The task is to find, among 15 crystals that contain lanthanum, one with a formation energy of -3.270 eV/atom ± 0.100 eV/atom. Candidates are calculated one after another with LDA in GPAW 26.7.0. The volume per atom of each candidate is known from earlier calculations and is listed in the table below.

| candidate | structure | volume per atom (Å³) |
|---|---|---|
| LaCoO3 | R-3c | 10.5 |
| La2S3 | Pnma | 23.6 |
| RbLaSe2 | R-3m | 31.8 |
| LaRu3Si2 | P6/mmm | 16.0 |
| LaRu2Si2 | I4/mmm | 17.1 |
| La2ScFeO6 | P4/mmm | 11.6 |
| NaLaHf2O6 | Fm-3m | 13.2 |
| LaLuSc2O6 | P-3m1 | 13.5 |
| La2GaInAg4 | R-3m | 21.1 |
| LaNbO4 | P-4m2 | 12.0 |
| LaPd3 | Cu3Au type | 17.5 |
| LaFe4P12 | Im-3 | 13.5 |
| LaGa2 | P6/mmm | 22.6 |
| LaTe | rock salt | 31.9 |
| LaLuAl2O6 | R32 | 10.2 |

Earlier results for crystals that contain lanthanum show that those with a larger volume per atom mostly have a higher formation energy. This guides the choice of the next candidate.

Starting with LaGa2, the calculated formation energy is -0.713 eV/atom.

Since the value is too high, the next crystal should have a smaller volume per atom. The choice is LaLuAl2O6, at 10.2 Å³, and it yields -3.637 eV/atom.

Joining the last two results by a straight line gives a volume per atom of roughly 11.8 Å³ for the target. The nearest candidate left is LaNbO4 (12.0 Å³), and it gives -3.201 eV/atom.

This value satisfies the tolerance, and the search among the crystals stops with this one.